Goal: find among 8 films that contain germanium a crystal whose ionisation energy is 8.805 eV, within 0.200 eV. Each candidate was calculated separately with HISS in the unnamed code. Before these calculations, all structures had already been relaxed with HSE06.

From earlier calculations we had the following values of band gap for the candidates.

| candidate | crystal structure | film | band gap (eV) |
|---|---|---|---|
| In2GeTe(110) | I-42d | 9.0 Å | 1.46 |
| Ag2GeTeS2(100) | Imm2 | 8.3 Å | 2.27 |
| K2Ge2Pb2O7(10-10) | P-3 | 15.0 Å | 4.25 |
| Ga2GeTe(110) | I-42d | 4.2 Å | 1.89 |
| SrGeF6(110) | Fm-3m | 14.9 Å | 8.12 |
| Ca2Ge3O8(110) | C2/m | 5.1 Å | 5.78 |
| GeO2(101) | P4_12_12 | 4.1 Å | 6.54 |
| GeN2(001) | Pa-3 | 7.0 Å | 2.72 |

Earlier results for films that contain germanium showed that those with a larger band gap mostly have a higher ionisation energy. This guided the choice of candidates.

1. The search began with Ga2GeTe(110). Its ionisation energy was 5.604 eV.
2. Too low. The next candidate, GeO2(101), had a larger band gap of 6.54 eV and came out at 10.304 eV.
3. From a linear estimate through the last two results, the target lay near a band gap of 5.06 eV. Of the candidates left, Ca2Ge3O8(110) came closest with 5.78 eV. It gave 8.741 eV.

The result was within the tolerance, and the search ended with this crystal.